A target volume per atom among crystals that contain nickel

We look for a volume per atom of 13.6 Å³, within 0.3 Å³, among 14 crystals that contain nickel. The candidates are calculated one after the other with PET-OMat-S, run in UPET 0.3.1.

We start from what is known. The following table lists the mean atomic mass of each candidate.

| candidate | structure | mean atomic mass (u) |
|---|---|---|
| CaNi2Ge2 | I4/mmm | 61 |
| NiPd2WSi2 | P3m1 | 85 |
| Ni3SeS | R32 | 57 |
| Co4NiRh | Cm | 66 |
| Al3CoNiPt | P4mm | 66 |
| NiPt3As8 | R-3 | 104 |
| MnFe2Ni9 | P-3m1 | 58 |
| Fe2NiPt | P3m1 | 91 |
| FeCo6Ni5 | P3m1 | 59 |
| FeNi4GeO8 | F-43m | 35 |
| FeCo2NiB4 | Amm2 | 34 |
| Mn2Fe5Ni | Amm2 | 56 |
| ScNi5 | P6/mmm | 56 |
| FeCoNi2 | P4/mmm | 58 |

In earlier results for crystals that contain nickel, crystals with a higher mean atomic mass mostly show a larger volume per atom. The choice of candidate follows this trend.

1. The search opens with FeCoNi2, whose volume per atom turns out to be 11.0 Å³.
2. Too low. To bring the value up, we move to a higher mean atomic mass. The next candidate is NiPd2WSi2 with 85 u, and it gives 13.7 Å³.

We are now within the tolerance, so this is the crystal the search was meant to find.